A target minimum direct gap among crystals of space group Pmmm

Target: a minimum direct gap of 2.367 eV, within 0.100 eV, among 9 crystals of space group Pmmm. Candidates were calculated one by one with optB88-vdW in CP2K 2026.2. The candidates with their known mean atomic mass:

```
candidate   mean atomic mass (u)
BaZrHfPbO6                    71
BaSrZrHfO6                    59
CsSnI2Br                     117
ZrHfGe2O8                     45
YSc2InN4                      44
ZrHfSi2O8                     38
ZrHfSn2O8                     53
CsPbI2Br                     135
YSc2AlN4                      33
```

Among earlier results for crystals of space group Pmmm, those with a higher mean atomic mass mostly have a larger minimum direct gap, which guides the choice here.

1. For CsSnI2Br, the first candidate, the minimum direct gap is 1.847 eV.
2. Since the value falls short, we chose CsPbI2Br, with a higher mean atomic mass of 135 u, and obtained 2.419 eV.

That identifies the crystal sought, and no further candidates are needed.